**The pressure that gives WMoS4 (C2/m) a chosen lattice parameter c**

The search varies the pressure until the lattice parameter c of WMoS4 (C2/m) matches 5.539 Å within 0.006 Å, using GFN1-xTB in tblite 0.8.0. Only the settings 0, 1.5, 3 and 6 GPa are available for this search.

A first run at 6 GPa returns 5.482 Å.

The value so far is too low. Since pressure usually shortens the lattice parameters, the search moves to 3 GPa, which gives 5.538 Å. With this result inside the tolerance, the search concludes after two runs.